### Selecting from films that contain molybdenum on the basis of surface energy

The aim is to identify, from 10 films that contain molybdenum, a crystal whose surface energy equals 3.09 J/m² with a tolerance of 0.09 J/m². Candidates are calculated one after another with r2SCAN in the unnamed code.

Earlier calculations provide the mean nearest-neighbour distance for every candidate, as summarised in the following table.

| candidate | crystal structure | film | mean nearest-neighbour distance (Å) |
|---|---|---|---|
| W3MoSi8(010) | Cmmm | 11.8 Å | 2.543 |
| InMoO4(010) | Cmmm | 13.6 Å | 1.982 |
| NbW2Mo3(100) | C2/m | 14.2 Å | 2.679 |
| MoSiGe(110) | I4mm | 11.5 Å | 2.565 |
| WMo(001) | Imma | 4.5 Å | 2.572 |
| Mo2SiGe(100) | P2_1 | 14.8 Å | 2.488 |
| Ta3WMo2(110) | P4/mmm | 4.5 Å | 2.659 |
| Ba2MoO4(001) | I4/mmm | 20.2 Å | 2.234 |
| HfMoN2(11-20) | P-6m2 | 8.9 Å | 2.109 |
| MoB4(110) | Immm | 15.2 Å | 1.839 |

Among films that contain molybdenum, previous calculations show that a larger mean nearest-neighbour distance generally accompanies a higher surface energy. The selection is informed by this correlation.

1. For the first candidate, NbW2Mo3(100), the calculated surface energy is 3.92 J/m².
2. The result is above the target, so Mo2SiGe(100), with a smaller mean nearest-neighbour distance of 2.488 Å, is calculated next and gives 1.93 J/m².
3. A linear estimate based on the two latest results gives a mean nearest-neighbour distance of about 2.599 Å. The closest remaining crystal, WMo(001) (2.572 Å), yields 3.11 J/m².

The result agrees with 3.09 J/m² within the tolerance, so this crystal is the one sought.